The formation energy of 11 crystals that contain molybdenum is calculated one by one with r2SCAN+rVV10 in the unnamed plane-wave code until one comes to -1.37 eV/atom within 0.08 eV/atom. The table lists the mean nearest-neighbour distance of every candidate, taken from earlier calculations.

```
candidate,structure,mean nearest-neighbour distance (Å)
BaMoO4,I4_1/a,1.93
Pt2Mo2Te7Se,Pm,2.66
Cr2WMoSi8,P-1,2.51
MoGeO2,R-3m,2.10
InMoO4,Cmmm,1.97
CrMoSO5,Pm,1.71
W3MoS8,P-6m2,2.41
MoSe2,Pa-3,2.59
WMoO6,P4/n,1.81
PtMoTe4,P-6m2,2.72
TaMo,Cmmm,2.74
```

In earlier results for crystals that contain molybdenum, those whose mean nearest-neighbour distance is larger mostly have a higher formation energy. The selection follows this rule, restricted to crystals that contain molybdenum.

A first calculation for Cr2WMoSi8 yields -0.33 eV/atom. Too high: the search moves to a smaller mean nearest-neighbour distance, choosing InMoO4 (1.97 Å). The result is -2.01 eV/atom. By linear estimate from the last two results, the target lies near a mean nearest-neighbour distance of 2.18 Å. The closest remaining candidate, MoGeO2 at 2.10 Å, gives -1.34 eV/atom. This matches the target of -1.37 eV/atom within the tolerance, so the crystal is the one looked for.